**A target band gap among crystals of space group P-6**

Calculations with RPBE in GPAW are run on one candidate at a time to find which of 9 crystals of space group P-6 has a band gap of 2.354 eV, within 0.100 eV. The crystal structures had been relaxed beforehand with PBEsol. Each candidate's mean atomic mass is known in advance:

| candidate | mean atomic mass (u) |
|---|---|
| Co3Pd3Si2Ge | 69 |
| Hf3Si3N8 | 52 |
| Si3C3N8 | 17 |
| Pd3Pt3Si2Ge | 115 |
| Zr3Si3N8 | 34 |
| Mg5Co9P7 | 41 |
| Mg5Co9Sb7 | 72 |
| Si3Ge3N8 | 30 |
| Ti3Si3N8 | 24 |

Among crystals of space group P-6, a higher mean atomic mass has mostly gone with a smaller band gap in earlier results. The choice follows this.

The first candidate is Si3Ge3N8, with a band gap of 3.342 eV.

Too high, so the search moves to a higher mean atomic mass and takes Hf3Si3N8, with 52 u. The result is 2.413 eV.

The search ends with this crystal, which meets the target after two runs.